**Strain along [110] under uniaxial stress needed to reach a target transverse strain in InTe (rock salt)**

For InTe (rock salt), the question is which strain along [110] under uniaxial stress gives a transverse strain of -0.48 %, within 0.07 %. Calculations with r2SCAN, run in VASP 6.6.1, are used to answer it. Calculations are available only at the following settings: -2, -1, +1 and +2 %.

We begin at -2 %, where the calculation gives 0.68 %. The value so far is too high. Since a crystal that is stretched in one direction usually shrinks across it, the next setting to try is -1 %, which gives 0.35 %.

Since the last step helped but fell short, we move further, to +1 %, where the value is -0.34 %. The direction was right but the step too short. A run further on, at +2 %, gives -0.68 %. The target of -0.48 % lies between the results for +1 % and +2 %, which are neighbouring settings, but neither result is within the tolerance. The closer of the two is +1 %, at -0.34 %. A straight line between the two results reaches the target at about +1.4 %.